Density of crystals that contain titanium: screening for a target value

Which of 9 crystals that contain titanium has a density of 4.919 g/cm³, within 0.300 g/cm³? The density is calculated with vdW-DF in SIESTA, one candidate at a time.

The candidates are listed with their known mean atomic masses:

| candidate | mean atomic mass (u) |
|---|---|
| Hf4TiN5 (I4/mmm) | 83.19 |
| TiVO4 (I-4m2) | 27.13 |
| Ti2BiSbO6 (Cm) | 52.25 |
| Ti2Cu3RuW2 (I4mm) | 94.39 |
| PbTiO3 (cubic perovskite) | 60.61 |
| TiNbAl2Ru4 (P4/mmm) | 74.88 |
| TiVO4 (Imm2) | 27.13 |
| Ti2CoCu3W2 (I4mm) | 89.12 |
| SrTiO3 (I4/mcm) | 36.70 |

Previous results show that, for crystals that contain titanium, the mean atomic masses and densities mostly rise together: a higher mean atomic mass goes with a higher density. The choice was made accordingly. The first candidate is Ti2CoCu3W2. Its density comes out as 10.217 g/cm³. Too high. Next is SrTiO3, whose mean atomic mass is lower (36.70 u). Result: 4.846 g/cm³. This matches the target within the tolerance, and the search ends with this crystal.